Calculations with SevenNet-l3i5 in SevenNet 0.13.0 are used to find the biaxial strain in the (001) plane at which Nb3Sb (Pm-3n) attains a density of 8.88 g/cm³, to within 0.02 g/cm³. Runs can be carried out at -1.6, -0.8, 0, +0.8 and +1.6 %, and at no other setting.

Starting at +0.8 %, the calculation returns 8.79 g/cm³. The value obtained so far is too low. Since stretching a crystal usually lowers its density, the next run uses 0 %, which gives 8.87 g/cm³. With the result inside the tolerance, the search is complete after two runs.